### Searching crystals of three elements for a given longitudinal speed of sound

To find which of 12 crystals of three elements reaches a longitudinal speed of sound of 6.8 km/s (within 0.1 km/s), I ran AM05 in VASP 6.6.1 on one candidate after another. These are the candidates and their mean atomic mass, which I already had.

```
candidate         structure  mean atomic mass (u)
Sr2SiO4              I4/mmm                  38.2
BaZrO3     cubic perovskite                  55.3
AlGa2As3              I-4m2                  65.2
Cd2SeS                P-4m2                  84.0
SrPbO3     cubic perovskite                  68.6
HfPdGe         half-Heusler                 119.2
Zn2SO                 P-4m2                  44.7
LiPd2Si             Heusler                  62.0
FeRu2Pb             Heusler                 116.3
TiPN3                  Amm2                  24.2
AlRu2Ge              P4/mmm                  75.4
In3Sb2P                Imm2                 103.2
```

In earlier results for crystals of three elements, the ones with a higher mean atomic mass mostly had a lower longitudinal speed of sound, which is what I used here.

I started with LiPd2Si, which gives 5.2 km/s. To bring the value up, TiPN3 is chosen for its lower mean atomic mass (24.2 u). Result: 9.3 km/s. A linear estimate from the last two results gives a mean atomic mass of roughly 47.2 u, so I went with Zn2SO (44.7 u), the closest left, and got 5.5 km/s. The straight line through the last two points hits the target around a mean atomic mass of 37.7 u. Sr2SiO4 is closest among the rest, with 38.2 u, and gives 6.8 km/s. That matches 6.8 km/s, so this is the crystal I was after, found in four runs.